### Determination of the pressure yielding a specified volume per atom for ZrCdBr2O2 (P4mm)

For ZrCdBr2O2 (P4mm), the pressure that brings the volume per atom to 17.398 Å³ within 0.070 Å³ was sought through calculations with r2SCAN+rVV10 in the unnamed code. No settings other than 0, 1, 2 and 4 GPa can be used in the calculations.

The first run, at 0 GPa, gave 18.899 Å³.

Because pressure lowers the volume per atom, a value that is too high indicates on which side the next setting should lie. Accordingly, 1 GPa was tried, with a result of 18.406 Å³.

A linear estimate from the last two runs places the target near 3.0 GPa. The run was made at 4 GPa, the closest setting available, and gave 17.411 Å³.

With this, the target was reached to within the tolerance after three runs in total.